Which of the crystals of two elements has the wanted maximum instantaneous d-shell moment

Let us find, among 11 crystals of two elements, one whose maximum instantaneous d-shell moment is 2.5 μB within 0.1 μB. We calculate the candidates one by one with PBEsol+DMFT in w2dynamics. The atomic positions and cell shapes were taken from a relaxation with r2SCAN. The calculations assume a paramagnet at 600 K. The table below lists the maximum lasting d-shell moment of each candidate, known from earlier calculations.

| candidate | max. lasting moment of a d shell (μB) |
|---|---|
| NiGe2 (fluorite) | 0.0 |
| ZnFe5 (Cmmm) | 2.1 |
| FeNi3 (Cu3Au type) | 2.6 |
| In3Rh2 (P-3m1) | 0.1 |
| Fe3Pb (P4mm) | 2.3 |
| VPd2 (Immm) | 0.6 |
| NbNi3 (I4/mmm) | 0.1 |
| Ti4O (Pm-3m) | 0.2 |
| Mn3Si (Pm-3n) | 1.1 |
| MnAl (CsCl type) | 2.5 |
| CrP (NiAs type) | 0.3 |

This trend holds for crystals of two elements in earlier results: a larger maximum lasting d-shell moment mostly comes with a larger maximum instantaneous d-shell moment. It helps us decide which candidate to try. As a first try we take Mn3Si. The calculated maximum instantaneous d-shell moment is 2.2 μB. Being below the target, the result points to a larger maximum lasting d-shell moment. For ZnFe5 (maximum lasting d-shell moment 2.1 μB), the calculation gave 2.5 μB. This crystal fits the target, and the search is done.